Matching a prescribed Fermi velocity within crystals of the NiAs type

Among 16 crystals of the NiAs type, one with a Fermi velocity of 9.57 ×10⁵ m/s within 0.30 ×10⁵ m/s is sought. Candidates are calculated one after another using PW91 in FLEUR. The crystal structures were relaxed beforehand with PBE.

The following table gives the known mean atomic mass of every candidate.

```
candidate,mean atomic mass (u)
GeSn,95.7
ZnAu,131.2
FeTe,91.7
FeS,44.0
RuSi,64.6
CdSb,117.1
NbN,53.5
CoSe,69.0
AuSn,157.8
MoN,55.0
ZrSe,85.1
TaN,97.5
TiSe,63.4
NbAs,83.9
HfN,96.2
FeSe,67.4
```

In earlier work on crystals of the NiAs type, crystals with a higher mean atomic mass were mostly found to have a higher Fermi velocity. The search uses this tendency to select candidates.

1. ZrSe is taken first and gives 4.17 ×10⁵ m/s.
2. As the result falls short of the target, the next candidate has a higher mean atomic mass. This is ZnAu, at 131.2 u, which gives 10.79 ×10⁵ m/s.
3. Joining the two latest results by a straight line gives a mean atomic mass of roughly 122.7 u for the target. Among those left, CdSb (117.1 u) is nearest, and its result is 9.52 ×10⁵ m/s.

With its result inside the tolerance, this crystal is the one sought, and no further candidates are examined.